**A target volume per atom for Ga2HgSe2 (R-3m) and the share of Ga replaced by Al that yields it**

The volume per atom of Ga2HgSe2 (R-3m) depends on the share of Ga replaced by Al. We look for the share of Ga replaced by Al that gives 28.05 Å³, within 0.02 Å³. For this we run r2SCAN calculations in the unnamed code. Only a fixed set of settings is available. These are 0, 25, 50, 75 and 100 %.

The first run is at 50 %. It gives 27.90 Å³. The value is too low. To find the direction, we try 75 %. This gives 27.96 Å³. We moved toward the target but did not reach it. We continue to 100 %. This gives 28.06 Å³. This result matches 28.05 Å³ within the tolerance. So the search is complete.